**Dependence of the density of PbTe (CsCl type) on pressure**

Calculations with r2SCAN in the unnamed plane-wave code were used to establish at which pressure the density of PbTe (CsCl type) comes to 9.35 g/cm³, with a tolerance of 0.04 g/cm³. Calculations are available only at 0, 1.5, 3 and 4.5 GPa.

An initial calculation at 4.5 GPa resulted in 9.57 g/cm³.

As the result is too high and pressure raises the density, the search was moved accordingly. With 1.5 GPa, 9.07 g/cm³ was obtained.

A straight line through the last two runs reaches the target at about 3.2 GPa. The nearest available setting, 3 GPa, gave 9.33 g/cm³.

With this result inside the tolerance, the search was concluded after three runs.

The runs are summarised below in chronological order.

| pressure (GPa) | density (g/cm³) |
|---|---|
| 4.5 | 9.57 |
| 1.5 | 9.07 |
| 3 | 9.33 |